For PtGe3TeSe3 (P4/mmm), the strain along [110] under uniaxial stress is sought at which the volume per atom equals 21.032 Å³ to within 0.009 Å³. The volume per atom is calculated with PET-OMAD-S using UPET 0.3.1. Calculations could be carried out only at the following settings: -2, -1, 0, +1 and +2 %.

The series began at -2 %, with a result of 20.855 Å³.

It is known that stretching a crystal usually gives it more volume. As the present value is too low, the search moved to 0 %, which gave 20.948 Å³.

A straight line through the last two runs reaches the target at about +1.8 %. The nearest available setting, +2 %, gave 21.027 Å³.

This result falls within the accepted tolerance around the target of 21.032 Å³. No further setting was tested.